# Finding the biaxial strain in the (001) plane that gives TiO2 (I4_1/amd) a target minimum direct gap

The aim here is to find the biaxial strain in the (001) plane at which TiO2 (I4_1/amd) has a minimum direct gap of 4.520 eV, within 0.010 eV, using PBE0 calculations in VASP. The crystal structures were relaxed beforehand with PBE. The workflow supports runs at the following settings only: -1.2, 0, +1.2 and +2.4 %.

We start at 0 %, which gives 4.654 eV. Too high. A single run cannot indicate the direction of change, so we try +2.4 % next, which gives 4.517 eV. With this value inside the tolerance, the workflow finishes.